The aim is to establish, by PBE calculations in VASP 6.6.1, the share of Sr replaced by Ca at which the lattice parameter a of Sr (fcc) equals 5.729 Å to within 0.020 Å. The settings that can be calculated are 0, 37.5, 62.5, 75 and 100 %. Values in between cannot be run.

Starting at 37.5 %, the value obtained is 5.842 Å. This is too high, and a single run does not show which way to go, so a second run was made at 0 %. It gives 6.026 Å. Drawing a straight line through the two most recent results puts the target near 61 %. At 62.5 %, the closest available setting, the result is 5.717 Å. This meets the target of 5.729 Å within tolerance. The search is complete after three runs.